## Tuning the lattice parameter a of InSb (zinc blende) by share of In replaced by Al

The question for this entry: at which share of In replaced by Al does the lattice parameter a of InSb (zinc blende) reach 6.322 Å, within 0.020 Å? We answer it with LDA calculations in VASP 6.6.1. Only 0, 25, 50, 75 and 100 % are available as settings for a run.

Starting point: 100 %, which gives 6.130 Å. Because the first run already used an extreme setting and its value was too low, the search can only move in one direction. We tried 50 % next, which gives 6.289 Å.

Going further in the same direction, we run at 25 % and obtain 6.372 Å. The search ends without a match. The target of 6.322 Å lies between the results for 25 % and 50 %, which are neighbouring settings, but neither result is within the tolerance. The closer one is 50 %, with 6.289 Å. A straight line between the two results reaches the target at about 40 %.